# Tuning TaB2 (P6/mmm) to a wanted Fermi velocity by varying the pressure

The question is at which pressure the Fermi velocity of TaB2 (P6/mmm) reaches 8.680 ×10⁵ m/s, within 0.010 ×10⁵ m/s. I answered it with PBE calculations in Quantum ESPRESSO. The choice is limited to 0, 2, 4 and 6 GPa, so any answer has to be one of those.

Starting at 0 GPa, the run gives 8.457 ×10⁵ m/s. Too low on the first try, and that try was already at one end of the range. So the remaining candidates all lie on one side, and the next run uses 4 GPa, giving 8.603 ×10⁵ m/s. A linear estimate from the last two runs says about 6.1 GPa. So the next run is at 6 GPa, the nearest available, giving 8.674 ×10⁵ m/s. That meets the target within the tolerance, and the search ends here.

All of the runs discussed so far, in the sequence they were performed:

\begin{tabular}{lr}
\hline
pressure (GPa) & mean Fermi velocity (×10⁵ m/s) \\
\hline
0 & 8.457 \\
4 & 8.603 \\
6 & 8.674 \\
\hline
\end{tabular}